Which biaxial strain in the (001) plane gives Si4GeC5 (I-4m2) a minimum direct gap of 1.490 eV, within 0.010 eV? Calculations with PBE in Quantum ESPRESSO will tell us. Here the choice is fixed in advance: a run is possible at 0, +0.8, +1.6 and +2.4 % and at no other setting.

The first run, at +0.8 %, gives 1.569 eV. Higher than we want. A single run can't show the direction, so we take 0 % next and get 1.594 eV.

We stepped away from the target there. On the other side, at +1.6 %, the result is 1.496 eV. So we are within the tolerance of the target and can stop here.